## Setting the biaxial strain in the (100) plane to obtain a given mean nearest-neighbour distance for BaSrZr2O6 (Amm2)

The aim is to find the biaxial strain in the (100) plane that brings the mean nearest-neighbour distance of BaSrZr2O6 (Amm2) to 2.2181 Å within 0.0010 Å. We calculate this with MACE-MPA-0 in MACE. We compute this quantity only at 0, +0.8, +1.6 and +2.4 %.

We start at 0 % and obtain 2.2387 Å. The search starts at one end of the range, where the value turns out too high. The remaining settings all lie on one side, and the run with +0.8 % returns 2.2353 Å. Since the step points in the right direction but is too small, the next run is at +1.6 %. It yields 2.2282 Å. From a linear estimate, the target lies at about +2.74 %. The nearest setting we can use is +2.4 %, and it yields 2.2187 Å. This result lies within the tolerance, and the search ends.